Which of 12 films with (0001) faces that contain oxygen has a surface energy of 0.93 J/m², to within 0.05 J/m²? The surface energy is calculated with PBE in VASP, one candidate at a time.

Earlier calculations give the mean nearest-neighbour distance of each candidate, as listed below.

| candidate | crystal structure | film | mean nearest-neighbour distance (Å) |
|---|---|---|---|
| V2O3(0001) | R-3c | 4.8 Å | 1.835 |
| TiNiO3(0001) | R-3 | 4.6 Å | 1.828 |
| La2O3(0001) | P-3m1 | 18.5 Å | 2.439 |
| TiCoO3(0001) | R-3 | 4.7 Å | 1.866 |
| Tl6TeO6(0001) | R-3 | 7.5 Å | 2.174 |
| ZnSnO3(0001) | R-3 | 14.3 Å | 2.021 |
| Sc2O3(0001) | R-3c | 9.4 Å | 2.039 |
| Fe2O3(0001) | R-3c | 8.9 Å | 1.877 |
| GeO2(0001) | P3_221 | 7.7 Å | 1.771 |
| LiTaO3(0001) | R-3 | 4.8 Å | 1.952 |
| MgSnO3(0001) | R-3 | 14.3 Å | 2.028 |
| Al2O3(0001) | R-3c | 6.6 Å | 1.793 |

In earlier results for films with (0001) faces that contain oxygen, the surface energy was mostly lower where the mean nearest-neighbour distance was larger. This rule, limited to films with (0001) faces that contain oxygen, informs the selection. First candidate: Tl6TeO6(0001). It gives 0.11 J/m². Too low. The next candidate should have a smaller mean nearest-neighbour distance, so TiCoO3(0001) (1.866 Å) is tried. It gives 0.60 J/m². The result falls short. Choosing a smaller mean nearest-neighbour distance leads to Al2O3(0001) (1.793 Å), which gives 1.46 J/m². Joining the last two points with a straight line gives a mean nearest-neighbour distance near 1.838 Å. V2O3(0001), with 1.835 Å, is nearest among the rest and gives 1.42 J/m². The search ended without a match. The results so far and the rule guiding the search put the mean nearest-neighbour distance of the wanted crystal between 1.835 Å and 1.866 Å. No untried candidate falls in that range. The closest result was that of TiCoO3(0001), at 0.60 J/m².